Selecting crystals that contain antimony by bulk modulus

Among 9 crystals that contain antimony, the one sought has a bulk modulus of 58 GPa, allowing 3 GPa. Its bulk modulus is obtained candidate by candidate with LDA in VASP 6.6.1.

The table lists the volume per atom for each candidate, known from earlier calculations.

\begin{tabular}{lrr}
\hline
candidate & structure & volume per atom (Å³) \\
\hline
HgPd2Sb & Heusler & 17.364 \\
GaBSbP & P3m1 & 18.616 \\
Ga5SbAs2P2 & I-4m2 & 22.112 \\
TaNbSb2 & Imm2 & 20.375 \\
Al4Sb2AsP & I-4 & 24.727 \\
MgAgSb & half-Heusler & 21.952 \\
B6Sb5P & P3m1 & 16.590 \\
Al5SbAs2P2 & I-4m2 & 22.644 \\
In5SbAs2P2 & I-4m2 & 27.538 \\
\hline
\end{tabular}

Among crystals that contain antimony, a larger volume per atom has mostly gone with a lower bulk modulus in earlier results, and the search uses this to choose.

GaBSbP comes first. Its bulk modulus is 97 GPa.

With the result too high, Al5SbAs2P2 is chosen for its larger volume per atom of 22.644 Å³. It returns 76 GPa.

Since the result exceeds the target, Al4Sb2AsP follows, its volume per atom being larger at 24.727 Å³. The result is 68 GPa.

From a linear estimate the target lies near a volume per atom of 27.331 Å³. Among the candidates left, In5SbAs2P2 at 27.538 Å³ is closest. It returns 60 GPa.

That value meets the target of 58 GPa, so this crystal is the one looked for.